Using FLEUR with PBE, the search determines the shear strain between [001] and [100] at which the effective hole mass of TiO2 (rutile) equals 3.27 mₑ, within a tolerance of 0.02 mₑ. The geometries entering the workflow had already been relaxed using PBEsol, not the method of the property calculations. Calculations are limited to a fixed set of settings, namely 0, +1.5, +3 and +4.5 %.

The first run, at 0 %, gives 2.80 mₑ. With the starting setting at the edge of what is available and its result below the target, the search can only proceed in one direction. It moves to +3 %, where the calculation returns 3.02 mₑ. The direction of the last step was right but its size was too small, so +4.5 % is tried next and gives 3.26 mₑ. Since the result falls inside the tolerance, the search is complete after three runs.